# Finding the pressure that gives Ga3Sb2P (P3m1) the wanted lattice parameter a

The question is at which pressure the lattice parameter a of Ga3Sb2P (P3m1) reaches 4.18 Å, within 0.01 Å. We answer it with PBE calculations in VASP. We can only run the calculation at a fixed set of settings, namely 0, 1.5, 3 and 4.5 GPa.

Our first setting is 0 GPa, and it gives 4.22 Å. The current value is too high. It is known that pressure usually shortens the lattice parameters. Following that, the next setting is 1.5 GPa, with a result of 4.18 Å. That is within the tolerance, so the search ends here, after two runs.